The task is to set the biaxial strain in the (0001) plane so that the in-plane stress of AgAu2Sn (P-6m2) is -0.4 GPa, give or take 0.1 GPa. We use LDA calculations in Quantum ESPRESSO. The runs are limited to -2, -1, +1 and +2 %.

The first run is at -2 %. It gives -1.3 GPa. It is known that more stretching needs more tensile stress. The current value is too low, so the next setting was +1 %. This run gave 0.2 GPa. Fitting a straight line to the last two runs, we expect the target at about -0.2 %. We run at -1 %, as close as we can get. The result is -0.4 GPa. This result is within the tolerance. The search took three runs in total.